The aim was to find the strain along [11-20] under uniaxial stress for which Mn3CdTe4 (P-3m1) has a mean nearest-neighbour distance of 2.8829 Å, to a tolerance of 0.0009 Å. Calculations were carried out with SevenNet-0 in SevenNet. Runs are available at 0, +1, +2 and +3 % and at no other settings.

The first run was performed at 0 % and gave 2.8922 Å. An extreme setting was used for the first run, and its value exceeded the target. The remaining candidates therefore all lay to one side of it. Moving to +1 % gave 2.8833 Å. The result is within the tolerance, and no further runs were needed. In total the search took two runs.